CdH6C2 (P2_1/c): adjusting pressure to reach a chosen band gap

Task for CdH6C2 (P2_1/c): tune the pressure until the band gap hits 3.47 eV, within 0.01 eV. All runs use rVV10 in VASP. The setup allows runs at 0, 0.5, 1 and 2 GPa and at no other settings.

At 0 GPa the calculation returns 3.44 eV. The first run sits at an end of the available settings and comes out too low. That leaves settings on one side only. Next is 1 GPa, which gives 3.51 eV. From the last two runs a straight line gives roughly 0.43 GPa. We take 0.5 GPa as the nearest setting. Result: 3.47 eV. The result falls within the tolerance, and the search ends.